In this protocol the strain along [010] under uniaxial stress is varied until the band gap of GaInSeS2 (Cmc2_1), calculated with CAM-B3LYP in VASP 6.6.1, matches 5.44 eV within 0.01 eV. The structures used here were not relaxed in the present calculations but had previously been relaxed with r2SCAN+D3(BJ). Only the settings -2.25, -1.5, -0.75 and 0 % are admissible in the runs, which means that the search proceeds over these values alone.

We begin at 0 %, where the calculation yields 5.53 eV.
The extreme setting used in the first run produced a value that was too high, which leaves only one side of the range open. The run with -1.5 % follows and gives 5.44 eV.
Since this falls inside the tolerance, the search ends, after two runs in total.